Band gap as a selection criterion for crystals of space group C2

Calculations with PBEsol in Quantum ESPRESSO are carried out on 10 crystals of space group C2, one at a time, to find one with a band gap of 3.6 eV, within 0.2 eV. The known values of mean atomic mass for the candidates are given below.

| candidate | mean atomic mass (u) |
|---|---|
| SiGeSn2Se4S4 | 65.2 |
| Nb2ZnCdS7 | 53.5 |
| Mg2Zn3HgO6 | 45.1 |
| ZrHfSn2Se8 | 94.9 |
| HfCoNiSi2 | 70.5 |
| KNa2Ti2AgO6 | 32.1 |
| Mg3ZnGe4O12 | 31.0 |
| YSc2B3N6 | 24.6 |
| CO2 | 14.7 |
| Ga2Cd4AgAuO8 | 63.9 |

The selection of candidates is guided by earlier results for crystals of space group C2, in which a higher mean atomic mass mostly goes with a smaller band gap.

For Ga2Cd4AgAuO8, the first crystal considered, the calculation gives 0.0 eV. Since the result falls short of the target, the next candidate should have a lower mean atomic mass. YSc2B3N6, at 24.6 u, is selected and yields 2.1 eV. This is too low, so a crystal with a lower mean atomic mass is chosen next: CO2, with a mean atomic mass of 14.7 u. It gives 7.5 eV. After three runs, the workflow stops with no result in the required range. The selection rule, applied to the values computed so far, indicates a mean atomic mass between 14.7 u and 24.6 u for the wanted crystal. None of the candidates not yet computed lies in this range. The value closest to it is 2.1 eV, obtained for YSc2B3N6.